I want to know at what biaxial strain in the (11-20) plane the mean nearest-neighbour distance of Ge3Sn (R3m) comes to 2.4935 Å, within 0.0010 Å, and I determine this from GFN1-xTB calculations run in tblite. Only the following settings can be run: -1, 0, +1 and +2 %.

Starting point: +2 %, with a result of 2.5223 Å. It is known that stretching a crystal usually moves its atoms apart. The value I have is too high, so I stepped to +1 % on the appropriate side and obtained 2.5148 Å. A linear estimate from the last two points puts the target near −1.8 %. I ran the closest setting, −1 %, and got 2.4938 Å. That is within tolerance, so I stopped there.